### Control of volume per atom in W4Se3S5 (P3m1) by biaxial strain in the (0001) plane

The objective is a volume per atom of 17.7 Å³ for W4Se3S5 (P3m1), to within 0.1 Å³, by adjusting the biaxial strain in the (0001) plane. Each run is a PBE+D3(BJ) calculation in GPAW. Only the following settings can be evaluated: -3, -2, -1 and 0 %.

A first calculation at 0 % yields 18.3 Å³. With the result too high, the next setting is chosen on the side indicated by physics: stretching a crystal usually gives it more volume. The run at -1 % returns 18.0 Å³.

The linear estimate based on the last two runs is approximately -2.0 %. The closest setting that can be used is -2 %, and it yields 17.7 Å³. This satisfies the tolerance, and the search is concluded.